# Tuning the transverse speed of sound of SrGaGeH (P3m1) by share of Ge replaced by Si

The transverse speed of sound of SrGaGeH (P3m1) is to be brought to 3.26 km/s, within 0.02 km/s, by choosing the share of Ge replaced by Si. The calculations use VASP with PBEsol. Calculations can be done at 0, 33.3, 66.7 and 100 % and at no other setting.

The search begins at 0 %, with a result of 2.87 km/s. A value that is too low at the outermost setting leaves a single direction open. The search therefore continues with 66.7 % and obtains 3.11 km/s. Since the last step fell short, the next run goes further, to 100 %, and gives 3.25 km/s. This agrees with 3.26 km/s to within the tolerance, and the search is complete.